# Finding a crystal with a given band gap among crystals of space group Cm that contain oxygen

The question was which of 10 crystals of space group Cm that contain oxygen reaches a band gap of 1.42 eV within 0.10 eV, and we answered it by calculating one candidate at a time with PBE in CP2K. The formation energy of every candidate is available from earlier calculations and is collected here.

```
candidate       formation energy (eV/atom)
Tl6BiSbO6                           -0.707
Zn6Al3GaO12                         -1.912
MgSnO2                              -1.667
Ba3Ti2SnO9                          -2.750
ZrSi2SnO8                           -2.502
LuAl3O6                             -3.022
TiSiAs2O                            -0.893
CdSiO3                              -1.802
Ti2Si2SN4O                          -1.381
NaLi3Ta2Nb2O12                      -2.524
```

In earlier results for crystals of space group Cm that contain oxygen, the band gap was mostly smaller where the formation energy was higher. The search uses this as a guide.

1. For MgSnO2, the first candidate, the band gap is 0.00 eV.
2. Too low, so a lower formation energy was needed next. ZrSi2SnO8, with a formation energy of -2.502 eV/atom, yields 3.57 eV.
3. A linear estimate from the last two results points to a formation energy of about -1.999 eV/atom. Among those left, Zn6Al3GaO12 (-1.912 eV/atom) is closest, with a result of 1.47 eV.

The result falls within the tolerance, so this is the crystal the search was looking for.